To find the biaxial strain in the (001) plane for which the phonon-limited electron mobility at 300 K normal to the strained plane of AlB2PN2 (I-4m2) equals 197.92 cm²/(V s) within 5.00 cm²/(V s), we run a series of PBEsol calculations in Quantum ESPRESSO 7.5. Mobilities combine HSE06 bands (VASP) with GGA electron–phonon couplings (Quantum ESPRESSO). Runs are only possible at the following settings: -2.4, -1.2, 0, +1.2 and +2.4 %.

At 0 %, the starting point, the result is 164.71 cm²/(V s). This is too low, and a single run does not show which way to go, so a second run follows at +2.4 %. It gives 94.23 cm²/(V s). From a linear estimate based on the last two runs, the target lies at about -1.1 %. Running at -1.2 %, the nearest available setting, yields 187.92 cm²/(V s). The last step went the right way but not far enough, so we continue to -2.4 %. It gives 200.57 cm²/(V s). That is within the tolerance, so the search stops here.